The aim is to find the thickness of a film with (110) faces at which the band gap of GaAs (zinc blende) reaches 1.6 eV, to within 0.1 eV. Calculations with PBE in GPAW are used for this. The choice of setting is confined to 4.1, 10.2, 16.3 and 22.4 Å.

The first run, at 10.2 Å, gives 0.9 eV. The value is too low. With only one run the direction is unknown, so a second run follows at 22.4 Å, giving 0.6 eV. That moved away from the target. Going the other way, to 4.1 Å, gives 1.5 eV. The search ends at 4.1 Å: 1.5 eV, within tolerance, after three runs.

The table below gives every run, in chronological order.

| thickness (Å) | band gap (eV) |
|---|---|
| 10.2 | 0.9 |
| 22.4 | 0.6 |
| 4.1 | 1.5 |